Calculations with PBE, carried out in VASP, are used to find the biaxial strain in the (010) plane that brings the mean nearest-neighbour distance of WO3 (Cmcm) to 1.829 Å, within 0.001 Å. Of all possible settings, only 0, +0.8, +1.6 and +2.4 % are covered by calculations.

The search begins at +1.6 %, with a result of 1.834 Å.

Given that stretching a crystal usually moves its atoms apart, and that the present result is too high, the search continues with +0.8 %. The value there is 1.829 Å. With 1.829 Å at +0.8 %, the 1.829 Å target is reached after two runs.